This search covers 10 crystals of two elements. The target is a Fermi velocity of 4.30 ×10⁵ m/s, with a tolerance of 0.20 ×10⁵ m/s, and I calculate the candidates singly with LDA (VWN) in FLEUR MaX-R8.1. The crystal structures used here had already been relaxed with PBE+D3(BJ) before I ran these calculations. Here is the mean atomic mass of every candidate, known in advance.

| candidate | mean atomic mass (u) |
|---|---|
| InS (NiAs type) | 73 |
| TiTe2 (CdI2 type) | 101 |
| BiI (rock salt) | 168 |
| ZnSe2 (CdI2 type) | 74 |
| MoN (I4/mmm) | 55 |
| ZrTe2 (CdI2 type) | 115 |
| CoSe (P4/nmm) | 69 |
| TiSe2 (CdI2 type) | 69 |
| FeS (P4/nmm) | 44 |
| HfTe2 (CdI2 type) | 145 |

For crystals of two elements, the Fermi velocity is mostly higher where the mean atomic mass is higher, according to earlier results. This guided my choice.

The first candidate is FeS, with a Fermi velocity of 3.06 ×10⁵ m/s. The value is too low. So the next pick is CoSe, whose mean atomic mass is higher, at 69 u. It gives 2.28 ×10⁵ m/s. For CoSe the value moved the wrong way, contrary to what the rule of thumb suggests. So the mean atomic mass does not decide everything, and I carry on. Since the result is too low, I moved to ZrTe2, whose mean atomic mass is higher at 115 u. The result is 5.35 ×10⁵ m/s. A straight line through the last two results puts the target at a mean atomic mass of about 99 u. Of the remaining candidates, TiTe2 comes nearest (101 u), and it gives 4.49 ×10⁵ m/s. That result, 4.49 ×10⁵ m/s for TiTe2, is close enough to 4.30 ×10⁵ m/s, and the search ends here after four runs.